At which biaxial strain in the (001) plane does the mean nearest-neighbour distance of GaInN2 (P-4m2) reach 2.016 Å, to within 0.001 Å? Calculations with r2SCAN+D4 in the unnamed plane-wave code can answer that. Runs are possible at -0.5, 0, +0.5 and +1 %, and at no other settings.

A first calculation is made at 0 %. It returns 2.010 Å. It is well established that stretching a crystal usually moves its atoms apart. Given that the current value is too low, +0.5 % is the natural next choice, and it yields 2.013 Å. Drawing a straight line through the last two results points to roughly +1.00 %. The closest setting on offer, +1 %, yields 2.016 Å. Close enough: the search is complete.